The task is to find, among 8 films with (001) faces that contain silicon, a crystal whose work function is 3.58 eV, allowing a deviation of 0.01 eV. We calculate the candidates one after another with PBE in the unnamed plane-wave code.

Earlier calculations have already given the mean nearest-neighbour distance of every candidate. These values are collected in the following table.

| candidate | crystal structure | film | mean nearest-neighbour distance (Å) |
|---|---|---|---|
| RuSi(001) | P2_13 | 7.1 Å | 2.425 |
| SrSi2(001) | P4_132 | 9.8 Å | 2.649 |
| Mo3Si2Ge4(001) | – | 12 Å, Si at the surface | 2.608 |
| PtSi(001) | Pnma | 9.0 Å | 2.414 |
| Pd2SiGe(001) | P2_1 | 10.7 Å | 2.453 |
| CoIrSi2(001) | P2_1 | 13.9 Å | 2.364 |
| NiPdSi2(001) | P2_1/m | 5.9 Å | 2.324 |
| Ta2NbSi2Ge4(001) | C222 | 20.0 Å | 2.631 |

Among films with (001) faces that contain silicon, a larger mean nearest-neighbour distance has mostly gone together with a smaller work function in earlier results. This helps us decide which candidate to try next.

For the first run we choose Ta2NbSi2Ge4(001), and obtain 4.36 eV. The result exceeds the target. Following the rule of thumb, we move to a larger mean nearest-neighbour distance and calculate SrSi2(001), whose mean nearest-neighbour distance is 2.649 Å. The result is 3.58 eV. This crystal meets the target within the tolerance, which concludes the search.